At which biaxial strain in the (0001) plane does the maximum zone-centre phonon frequency without LO shift of B2PN (R3m) reach 1005.3 cm⁻¹, within 0.1 cm⁻¹? We answer this with LDA calculations in VASP. Runs can be performed at -2.4, -1.6, -0.8 and 0 %, but not at any intermediate setting.

Our first run is at 0 % and gives 1005.0 cm⁻¹.

A value that is too low at an end setting leaves only one direction open. Moving that way, we try -1.6 % next and find 1009.5 cm⁻¹.

With the target between the values at -1.6 % and 0 %, we run at -0.8 % and get 1005.3 cm⁻¹.

That result meets the target of 1005.3 cm⁻¹ within the tolerance, and we stop after three runs.